## Search over share of Rb replaced by Cs for the lattice parameter b of Rb2Se3 (Cmc2_1)

Target: lattice parameter b of 11.0133 Å for Rb2Se3 (Cmc2_1), within 0.0090 Å. Setting to vary: share of Rb replaced by Cs. Calculations with PBEsol in VASP 6.6.1. We can compute at 0, 25, 50, 75 and 100 % and at no other settings.

Run 1, at 25 %, gives 11.0305 Å. Too high. Probe at 75 % to find the direction. It gives 11.5603 Å.

Wrong way. Tried the other side, at 0 %: 10.9832 Å. No setting meets the target. The target of 11.0133 Å lies between the results for 0 % and 25 %. Neither result is within the tolerance. The closest is 25 %, with 11.0305 Å. A straight line between the two results reaches 11.0133 Å at about 16 %.